## Which of the crystals that contain magnesium has the required bulk modulus

The problem is to find which of 15 crystals that contain magnesium has a bulk modulus of 117.5 GPa, within 3.0 GPa. The bulk modulus is calculated with SevenNet-0 in SevenNet, for one candidate at a time. For each candidate, the formation energy has already been calculated. The table gives these values.

| candidate | formation energy (eV/atom) |
|---|---|
| Mg2Zn5O7 (Cm) | -1.805 |
| Mg2SiGeO6 (Cm) | -2.479 |
| MgZn2CdO4 (P1) | -1.614 |
| Mg2In2CdSiO8 (Cm) | -2.042 |
| Mg3HgSe2S2 (P3m1) | -1.011 |
| MgCd5Se3S3 (P3m1) | -0.751 |
| MgCd4HgSe3S3 (Cm) | -0.660 |
| MgZnCd3O5 (Cm) | -1.426 |
| Mg4CdO5 (Cm) | -2.311 |
| MgZn2Se3 (Pmm2) | -0.890 |
| MgZn6CdO8 (Pm) | -1.552 |
| MgHfO3 (Cmce) | -3.167 |
| Mg2Cd2TeSe3 (P3m1) | -0.858 |
| Li2MgAg (Pmma) | -0.146 |
| Mg4Cd3O7 (Imm2) | -1.943 |

The choice is guided by a tendency seen in earlier results for crystals that contain magnesium: a higher formation energy mostly goes with a lower bulk modulus. Starting with Mg2Cd2TeSe3, we obtain 41.7 GPa. This is too low, so a crystal with a lower formation energy is taken next: Mg2SiGeO6, with a formation energy of -2.479 eV/atom. It gives 105.5 GPa. Too low a value calls for a lower formation energy. The next candidate is MgHfO3, at -3.167 eV/atom, and it yields 118.2 GPa. This meets the requirement, and the search is complete after three runs.